Setting the change in volume per atom of Zn3Al2Pd3 (Pmm2) by varying the pressure

At which pressure does the change in volume per atom of Zn3Al2Pd3 (Pmm2) reach −5.890 %, within 0.300 %? Runs with PBE in VASP answer this. Runs are restricted to 3, 6, 9 and 12 GPa, and the search is confined to these settings.

Starting at 3 GPa, the result is −2.292 %. The opening run, at the extreme setting, gave a value above the target. That leaves settings on a single side, and 6 GPa came next, with a result of −4.289 %.

A straight line through the last two runs reaches the target at about 8.4 GPa. The nearest available setting, 9 GPa, gives −6.062 %. That result is within the tolerance, and the search stops after three runs.

All runs are collected in the following table in the order they were carried out.

```
pressure (GPa)  change in volume (%)
3                             −2.292
6                             −4.289
9                             −6.062
```